The search covers 8 crystals of three elements and seeks a minimum direct gap of 4.1 eV, within 0.2 eV. Each step is one PBE calculation in Quantum ESPRESSO 7.5.

Each candidate's formation energy, as found in earlier calculations, is given in the table.

```
candidate  structure  formation energy (eV/atom)
SrMoO4        I4_1/a                     -2.5921
Si2N2O        Cmc2_1                     -1.6348
YInN2           P3m1                     -0.7061
RuGeS         Pmn2_1                     -0.4237
TiWO5         Pmc2_1                     -2.4283
Cs3K2Cl5      P4/mmm                     -1.9394
GaAlN2        Pmc2_1                     -0.9327
La4Hf3O12        R-3                     -3.5068
```

In earlier results for crystals of three elements, formation energies and minimum direct gaps mostly move in opposite directions. A higher formation energy thus suggests a smaller minimum direct gap.

Starting with YInN2, the calculation gives 0.8 eV. Since the value is too low, the next candidate has a lower formation energy: SrMoO4, with -2.5921 eV/atom. Result: 3.7 eV. Too low, so next a crystal with a lower formation energy: La4Hf3O12, at -3.5068 eV/atom. It gives 4.4 eV. After three runs, the search ends without a match. The results so far and the rule that guided the search put the wanted formation energy between -3.5068 eV/atom and -2.5921 eV/atom, but no untried candidate falls in that range. The closest result was that of La4Hf3O12, at 4.4 eV.